Which of 10 crystals that contain oxygen has a density of 9.184 g/cm³, within 0.300 g/cm³? We calculate the density with revPBE in VASP, one candidate at a time.

The table below gives the known mean atomic mass of each candidate.

```
candidate                  mean atomic mass (u)
ZnO (wurtzite)                               41
SnO2 (rutile)                                50
Fe2O3 (R-3c)                                 32
CuO (C2/c)                                   40
HfO2 (rutile)                                70
SiO2 (P6_422)                                20
Cu2O (Pn-3m)                                 48
SiO2 (P4_12_12)                              20
HfO2 (Pnma)                                  70
BaZrO3 (cubic perovskite)                    55
```

The choice of candidates draws on earlier results for crystals that contain oxygen: within this group, a higher density mostly accompanies a higher mean atomic mass.

We begin with Cu2O, which gives 5.785 g/cm³.

The value lies below the target. We therefore choose HfO2 (rutile), with a higher mean atomic mass of 70 u, and obtain 9.053 g/cm³.

This crystal matches the target 9.184 g/cm³ and ends the search after two runs.